Target density of ZrSiS (P4/nmm) and the biaxial strain in the (110) plane that yields it

Calculations with PET-MAD-S 1.6 in UPET determine at which biaxial strain in the (110) plane the density of ZrSiS (P4/nmm) comes to 4.970 g/cm³ within 0.009 g/cm³. The available settings are limited to -0.8, 0, +0.8 and +1.6 %.

We start at 0 % and obtain 4.904 g/cm³. So far the result is too low. From physics, stretching a crystal usually lowers its density. This points to −0.8 %, and the run gives 4.968 g/cm³. This lies within the tolerance of the target, and the search ends here.